We run CP2K with LDA on Sc2SiGeO7 (Cm) and change the biaxial strain in the (001) plane until the minimum direct gap lands on 4.500 eV, within 0.008 eV. We don't relax the structures in these runs. That step uses PBEsol, a different method, and happens first. We can only run calculations at -1.6, -0.8, 0, +0.8 and +1.6 %, so those are the settings we have to work with.

We begin with 0 %, which gives 4.525 eV. That is too high, and one run doesn't tell us which way to go, so we try +1.6 % next, which gives 4.447 eV. Fitting a straight line to the last two results, we land at roughly +0.51 %. The closest setting is +0.8 %, and there we get 4.485 eV. The target of 4.500 eV falls between the results for 0 % and +0.8 %, two neighbouring settings, but neither result lands within the tolerance. The closer one is +0.8 %, at 4.485 eV. If we draw a straight line between the two results, it reaches 4.500 eV at about +0.50 %.